Among 13 mercury-doped crystals, we want one whose substitution energy is 3.47 eV, within 0.10 eV. The substitution energy comes from PET-OMat-S calculations in UPET, one crystal at a time.

The table below shows the distance to the site's neighbours for each candidate. These values come from earlier calculations.

```
candidate,crystal structure,defect,mean distance to neighbours (Å)
Al3GaSb4,R3m,"Hg-doped, cell of 32 atoms",2.7842
AuPd,R-3m,"Hg-doped, cell of 32 atoms",2.8833
VGaC2,Cm,"Hg-doped, cell of 40 atoms",2.3019
Al3In2CuO8,Cm,"Hg-doped, cell of 28 atoms",2.3729
Al3Ga5N8,P3m1,"Hg-doped, cell of 48 atoms",2.2359
Ca2In2O5,Ima2,"Hg-doped, cell of 36 atoms",2.3078
CsCdF3,cubic perovskite,"Hg-doped, cell of 40 atoms",2.3340
Sr3CdF8,Pm-3m,"Hg-doped, cell of 48 atoms",2.4920
Zn5SeS4,I-4,"Hg-doped, cell of 30 atoms",2.5622
Nb3In,Pm-3n,"Hg-doped, cell of 32 atoms",2.9863
ScAl2InS6,R3,"Hg-doped, cell of 40 atoms",2.9013
Sc5In2N7,Immm,"Hg-doped, cell of 28 atoms",2.4328
Al2TeSe,–,"Hg-doped, sheet, cell of 36 atoms",2.8330
```

Earlier results for mercury-doped crystals show a pattern. Those with a larger distance to the site's neighbours mostly have a lower substitution energy. This guides our choice. We start with Hg-doped Nb3In. Its substitution energy comes out as 0.54 eV. This is too low. So we pick a crystal with a smaller distance to the site's neighbours: Hg-doped Sc5In2N7, with 2.4328 Å. It gives 2.94 eV. A straight line through the last two results reaches the target at a distance to the site's neighbours of about 2.3106 Å. The nearest remaining candidate is Hg-doped Ca2In2O5, with 2.3078 Å. We get 3.47 eV. This matches the target of 3.47 eV. The search ends here.